# Determination of the pressure that yields a prescribed volume per atom in Sc2Ge3Te3Se3 (C2/m)

At which pressure does the volume per atom of Sc2Ge3Te3Se3 (C2/m) come to 25.9 Å³, within 0.1 Å³? This is determined below with MACE-MPA-0 in MACE 0.3.16. The settings considered here are restricted to 0, 0.5, 1 and 1.5 GPa.

At 1.5 GPa, a value of 25.4 Å³ is obtained. It is known that pressure lowers the volume per atom. With the current value too low, the calculation was therefore repeated at 1 GPa, which yielded 25.6 Å³. The last step went in the right direction but not far enough, so 0.5 GPa is tried next. It gives 25.9 Å³. With this value, the target of 25.9 Å³ is met within the tolerance, so the search was ended after three runs.